**Finding the strain along [0001] under uniaxial stress that gives TaAgO3 (R-3c) a wanted uniaxial stress**

For TaAgO3 (R-3c), the uniaxial stress is to be brought to 2.378 GPa, within 0.300 GPa, by choosing the strain along [0001] under uniaxial stress. Calculations with LDA in SIESTA 5.4.2 at different settings settle the question. Calculations are available only at -1.5, -0.75, +0.75 and +1.5 %, so the answer has to be chosen from among these settings.

The first run, at −0.75 %, gives −1.303 GPa. The result up to now is too low. It is known that more stretching needs more tensile stress, so the setting should be changed in that sense, and we therefore try +0.75 %, obtaining 1.221 GPa.

The linear estimate from the last two runs is about +1.44 %, so the next run is at the nearest available setting, +1.5 %. It gives 2.539 GPa. The result agrees with 2.378 GPa to within the tolerance, and no further runs are needed.

For reference, all of these runs are collected in the following table in the order they were made.

```
strain (%)  uniaxial stress (GPa)
−0.75                      −1.303
0.75                        1.221
1.5                         2.539
```